# Finding the biaxial strain in the (0001) plane at which SiC (wurtzite) reaches a target minimum direct gap

Here is how I found the biaxial strain in the (0001) plane at which SiC (wurtzite) has a minimum direct gap of 3.72 eV, to within 0.02 eV. All runs were done with PBEsol+D3(BJ) in SIESTA. I should add that I can only run the calculations at 0, +1, +2 and +3 % and at nothing in between.

The first run, at 0 %, gave 3.85 eV.

Since the starting run sat at the extreme end of the range and its result was already too high, the search could only move the other way. I tried +1 % next and got 3.71 eV.

Since this lies within the tolerance, the search was complete after two runs.